A crystal with a band gap of 0.243 eV, within 0.060 eV, is sought among 16 crystals of space group Cm that contain phosphorus. One candidate at a time is calculated with revPBE in GPAW 26.7.0. Structure relaxation had been done separately with PBEsol.

Below, each candidate is listed with its known mean atomic mass.

```
candidate       mean atomic mass (u)
Ga5As3P2                       63.53
AlGa2InP4                      50.64
AlGa5P6                        46.79
Ga3InAsP3                      61.48
Ta2As3P                       102.94
NbWAsP3                        74.10
Li4AsP3Se8                     51.71
Al5In3Sb4As2P2                 73.64
AlGa3As2P2                     55.99
GaIn5As3P3                     80.13
B2PN                           16.65
Ga5AsP4                        54.74
In7As3P4                       82.31
Ga4In2As3P3                    68.85
Al4In8SbAsP10                  63.87
Ga5BP6                         45.44
```

Among crystals of space group Cm that contain phosphorus, a higher mean atomic mass mostly goes with a smaller band gap. This is known from earlier results. We use it to choose the next candidate. The search starts with AlGa3As2P2, which gives 1.409 eV. The result is above the target. A higher mean atomic mass is chosen next: Ta2As3P, with 102.94 u, which gives 0.000 eV. Too low a result calls for a lower mean atomic mass. The candidate GaIn5As3P3, at 80.13 u, gives 0.269 eV. The crystal therefore meets the target. No further candidates were examined.